The task is to find, among 15 crystals of space group Pm-3m, one with a density of 6.95 g/cm³ ± 0.30 g/cm³. Candidates are calculated one after another with PBE in VASP 6.6.1. The mean atomic mass of each candidate is already known and is listed below.

```json
[
  {"candidate": "HfPb3I3", "mean atomic mass (u)": 168.68},
  {"candidate": "Cr3MoSb", "mean atomic mass (u)": 74.74},
  {"candidate": "Mg5Te3", "mean atomic mass (u)": 63.04},
  {"candidate": "Sb3S2", "mean atomic mass (u)": 85.88},
  {"candidate": "Ga2H3", "mean atomic mass (u)": 28.49},
  {"candidate": "As4S", "mean atomic mass (u)": 66.35},
  {"candidate": "Ir2Mo3", "mean atomic mass (u)": 134.46},
  {"candidate": "I", "mean atomic mass (u)": 126.90},
  {"candidate": "Ca3IrSi", "mean atomic mass (u)": 68.11},
  {"candidate": "Mg3SnO4", "mean atomic mass (u)": 31.95},
  {"candidate": "Mg4I3", "mean atomic mass (u)": 68.27},
  {"candidate": "TiNi3C", "mean atomic mass (u)": 47.19},
  {"candidate": "Re2C3", "mean atomic mass (u)": 81.69},
  {"candidate": "Ba3ZnO4", "mean atomic mass (u)": 67.67},
  {"candidate": "Hg2Ge3", "mean atomic mass (u)": 123.81}
]
```

In earlier results for crystals of space group Pm-3m, those with a higher mean atomic mass mostly also had a higher density. This trend is used to decide which candidate to try next.

Candidate 1 is Ca3IrSi, giving 3.64 g/cm³. The result lies below the target, which points to a higher mean atomic mass. The next candidate is Hg2Ge3, with 123.81 u, and it gives 7.06 g/cm³. The result matches the target of 6.95 g/cm³ within the tolerance, and this crystal is the one sought. The search ends after two runs.